At which pressure does the lattice parameter b of Cd3Hg3Te5S (Pmmm) come to 5.97 Å, to within 0.02 Å? Calculations with PBE in the unnamed plane-wave code are used to find out. Only the settings 0, 1.5, 3 and 6 GPa can be run.

The search starts at 3 GPa, with a result of 6.00 Å. The current result is too high. Since pressure usually shortens the lattice parameters, the next run uses 6 GPa, on the side this indicates. It gives 5.91 Å. The search ends without a match. Between the adjacent settings 3 GPa and 6 GPa the result crosses the target of 5.97 Å, yet both results lie outside the tolerance. Best result: 6.00 Å, at 3 GPa. Estimated setting for 5.97 Å by linear interpolation: about 4.0 GPa.